## Adjusting the biaxial strain in the (001) plane to reach a required band gap of InSe (C2/m)

At which biaxial strain in the (001) plane does the band gap of InSe (C2/m) come to 0.76 eV, within 0.01 eV? This was determined from rev-vdW-DF2 calculations in VASP 6.6.1. Structural relaxation was done separately with PBE+D3(BJ), and the relaxed structures were used as input. Apart from -1.5, -1, -0.5 and 0 %, no settings are accessible to the runs.

The first run, at 0 %, gives 0.49 eV. −1 % was taken next, giving 0.67 eV. This follows because the first run, made at an extreme setting, was too low, so only settings on one side were left.

A linear estimate from the last two runs puts the target at about −1.50 %. The closest setting available, −1.5 %, was used and gives 0.76 eV. That lies within the tolerance, and no further runs were needed.

All runs described above are listed below in the order in which they were carried out.

| strain (%) | band gap (eV) |
|---|---|
| 0 | 0.49 |
| −1 | 0.67 |
| −1.5 | 0.76 |